# A crystal with a chosen density of states near the Fermi level among crystals that contain strontium

Among 13 crystals that contain strontium, one with a density of states near the Fermi level of 0.19 states/eV per atom is sought. The tolerance is 0.01 states/eV per atom. Candidates are calculated one after the other with WC in GPAW 26.7.0. The crystal structures were relaxed beforehand with PBEsol.

The mean atomic mass needs no calculation here. The known values are listed below.

| candidate | structure | mean atomic mass (u) |
|---|---|---|
| Sr2TiReO6 | Fm-3m | 50.5 |
| Sr2N | R-3m | 63.1 |
| Sr2CoWO6 | Fm-3m | 51.4 |
| SrBi | Cmcm | 148.3 |
| SrRu2As2 | I4/mmm | 87.9 |
| SrSn2P2 | P-3m1 | 77.4 |
| Sr2CuTeO6 | Fm-3m | 46.2 |
| Sr2NbSnO6 | I4/m | 48.3 |
| SrIn2Ag | P4/mmm | 106.3 |
| SrPb | Cmcm | 147.4 |
| Sr2RuSnO6 | C2/m | 49.1 |
| Sr2CuWO6 | Fm-3m | 51.9 |
| SrAl2Si2 | P-3m1 | 39.6 |

Earlier results cover crystals that contain strontium. In them, a higher density of states near the Fermi level usually accompanies a higher mean atomic mass. That trend guides which candidate comes next.

SrPb is calculated first. Its density of states near the Fermi level is 0.44 states/eV per atom. That is too high. The next candidate has a lower mean atomic mass. It is SrRu2As2, with a mean atomic mass of 87.9 u. It gives 0.34 states/eV per atom. Too high. The next pick is Sr2CuWO6, whose mean atomic mass is lower, at 51.9 u. The result is 0.19 states/eV per atom. It matches the target of 0.19 states/eV per atom. The search stops after three runs.